# The mean nearest-neighbour distance of PtSeS (single layer) as a function of biaxial strain in its plane

The question for PtSeS (single layer) is at which biaxial strain in its plane its mean nearest-neighbour distance reaches 2.4540 Å, within 0.0010 Å. We answer it with rev-vdW-DF2 calculations in CP2K. We cannot choose the setting freely, because runs are possible only at -0.8, 0, +0.8 and +1.6 %.

A first calculation at 0 % yields 2.4605 Å. As stretching a crystal usually moves its atoms apart, and the present value is too high, the search moves towards −0.8 %. With this setting we obtain 2.4544 Å. The result therefore meets the target of 2.4540 Å within the tolerance, and we end the search.